We look for a crystal among 10 crystals of two elements with a minimum direct gap of 1.843 eV. A deviation of up to 0.100 eV is accepted. Each candidate is calculated separately with Quantum ESPRESSO at the PBEsol level. The geometries come from an earlier relaxation with PBE. For all candidates, the mean atomic mass is known in advance:

| candidate | mean atomic mass (u) |
|---|---|
| Si4Sn (Cm) | 46.2 |
| LiCl (wurtzite) | 21.2 |
| Rb2O (R-3m) | 62.3 |
| SnO2 (P6_222) | 50.2 |
| WO3 (P6/mmm) | 58.0 |
| GeO2 (P3_221) | 34.9 |
| Si2Sn (Imm2) | 58.3 |
| MgO (wurtzite) | 20.2 |
| SnC (P6_3mc) | 65.4 |
| Na2S (P6_3/mmc) | 26.0 |

Earlier results for crystals of two elements show a trend. Those with a higher mean atomic mass mostly have a smaller minimum direct gap. We use this to guide the choice.

We start with LiCl. The result is 5.744 eV. Above target. The next choice is Si2Sn, with a higher mean atomic mass of 58.3 u. Its result is 0.601 eV. Drawing a straight line through the last two results gives a mean atomic mass of about 49.3 u. We pick SnO2, whose mean atomic mass of 50.2 u is closest. It gives 1.823 eV. This is the crystal the search was after. It took three runs to find it.